Among 11 crystals of space group R32, I looked for one with a volume per atom of 12.04 Å³ within 0.20 Å³, calculating the volume per atom with PET-OMat-S in UPET 0.3.1 for one candidate at a time. I list below the mean atomic mass of each candidate, which is known in advance.

| candidate | mean atomic mass (u) |
|---|---|
| YSc2InO6 | 39.0 |
| HfFe2PbO6 | 59.3 |
| Ti3Al2Mo3 | 60.7 |
| InBiO3 | 74.4 |
| LaLuAl2O6 | 46.4 |
| Ta3Nb3P2C4 | 77.6 |
| Ba6Pt5O15 | 78.4 |
| TiAl5 | 30.5 |
| In7Te10 | 122.3 |
| LaSc3B4O12 | 25.5 |
| LiNb2AgO6 | 39.7 |

The choice of candidates was guided by earlier results for crystals of space group R32, in which a higher mean atomic mass was mostly accompanied by a larger volume per atom. I started the search with Ta3Nb3P2C4, whose volume per atom came out as 15.45 Å³. Since the result is above the target, the next candidate was Ti3Al2Mo3, with a lower mean atomic mass of 60.7 u. This gave 15.83 Å³. With Ti3Al2Mo3, the value went the wrong way, despite the rule of thumb. I conclude that the mean atomic mass is not all that counts, and I continued with the remaining candidates. With the result too high, I selected LaLuAl2O6, which has a lower mean atomic mass of 46.4 u. It yielded 10.66 Å³. A linear estimate from the last two results places the target near a mean atomic mass of 50.2 u. The nearest remaining candidate is HfFe2PbO6, with 59.3 u, which gave 12.04 Å³. This matches the target of 12.04 Å³ within the tolerance, so the search ended here after four runs.